A search was made for the biaxial strain in the (10-10) plane at which the minimum direct gap of AlGaO3 (R3c) equals 3.75 eV to within 0.02 eV, using PBE as implemented in CP2K. The crystal structures used in these calculations had previously been relaxed with PBEsol. Calculations are available only at -1.5, -0.75, 0, +0.75 and +1.5 %, so the search is confined to these settings.

The search begins at 0 %, where the value is 4.00 eV. To learn how the value responds, a second run at -1.5 % follows the first, too high, result. It gives 4.16 eV. From the last two runs, a linear estimate puts the target at roughly +2.34 %. The closest setting that can be used is +1.5 %, where the value is 3.75 eV. That result falls within the tolerance, which brought the search to an end.